Which of these 12 crystals that contain phosphorus reaches a band gap of 1.250 eV (within 0.100 eV)? We check one candidate after another with HSE06 calculations in VASP. All geometries were relaxed with PBEsol beforehand. The table below gives the mean atomic mass of each candidate, which is known beforehand.

\begin{tabular}{lrr}
\hline
candidate & structure & mean atomic mass (u) \\
\hline
Ag5PS4Cl2 & Amm2 & 64 \\
Au3PS4 & Pmn2\_1 & 94 \\
In2AsP & I-42d & 84 \\
GaInAsP & I2\_12\_12\_1 & 73 \\
Na3P2NO6 & Imm2 & 20 \\
Ga2InBi2P & I-4m2 & 117 \\
Li2SbPO6 & R-3 & 26 \\
CdGeAsP & P1 & 73 \\
AlBP2 & P3m1 & 25 \\
Al2InP3 & Imm2 & 44 \\
In3AuP2Te2 & P-4m2 & 107 \\
Al5As4P & I-4m2 & 47 \\
\hline
\end{tabular}

To choose among the candidates, we lean on earlier results for crystals that contain phosphorus. In those, a higher mean atomic mass mostly came with a smaller band gap.

1. First up is In3AuP2Te2, with a band gap of 0.254 eV.
2. The result is below the target, so we move to a lower mean atomic mass and try In2AsP, at 84 u. It gives 0.934 eV.
3. That is too low, so we pick a crystal with a lower mean atomic mass next: GaInAsP, whose mean atomic mass is 73 u. It gives 1.286 eV.

The result falls inside the tolerance, so this crystal is the one we were after.